Here we search for the biaxial strain in the (10-10) plane at which the mean nearest-neighbour distance of Ru3Re (P6_3/mmc) equals 2.6791 Å to within 0.0010 Å, using PET-OMAD-S in UPET. Calculations are only available at the following settings: 0, +0.75, +1.5 and +2.25 %.

We start at +0.75 %, which gives 2.6615 Å. The value so far is too low. Since stretching a crystal usually moves its atoms apart, the next setting to try is +1.5 %, which gave 2.6750 Å.

The direction was right, the distance too short. A run further along at +2.25 % gives 2.6785 Å. That is inside the tolerance for a target of 2.6791 Å, so we stop after three runs.